### Formation energy of Fe3Mo3Ge2 (Pmmm) as a function of share of Mo replaced by W

Calculations with PBE in GPAW were used to determine the share of Mo replaced by W at which the formation energy of Fe3Mo3Ge2 (Pmmm) reaches 0.17 eV/atom, within 0.01 eV/atom. No settings other than 0, 33.3, 66.7 and 100 % were considered in the calculations.

First, a run at 66.7 % is performed, giving 0.15 eV/atom. As the value is too low and a single run gives no direction, a further run at 0 % is required. It gives 0.04 eV/atom. Since the last step was in the wrong direction, the next run is made at 100 %, on the opposite side. It yields 0.17 eV/atom. This value lies within the tolerance, so the search was concluded after three runs.